Among 10 crystals of space group P6_3/mmc, one with a density of 9.0 g/cm³, within 0.4 g/cm³, is to be found. Candidates are calculated one at a time with SevenNet-l3i5 in SevenNet. The mean atomic mass of each candidate is already known and is listed below.

| candidate | mean atomic mass (u) |
|---|---|
| LiTlFe2 | 80.8 |
| Ni3Sb | 74.5 |
| PdPtSi | 109.9 |
| AgBiO2 | 87.2 |
| ScN | 29.5 |
| YAlO3 | 32.8 |
| KBiO2 | 70.0 |
| LiAlO2 | 16.5 |
| ReB2 | 69.3 |
| Fe2Pd | 72.7 |

Among crystals of space group P6_3/mmc, a higher mean atomic mass has mostly gone with a higher density in earlier results. The choice is guided by this.

The first candidate is ScN, with a density of 3.6 g/cm³. Since the last value falls short of the target, a candidate with a higher mean atomic mass is chosen. Fe2Pd (72.7 u) gives 8.9 g/cm³. The target of 9.0 g/cm³ is met by this crystal. The search is complete after two runs.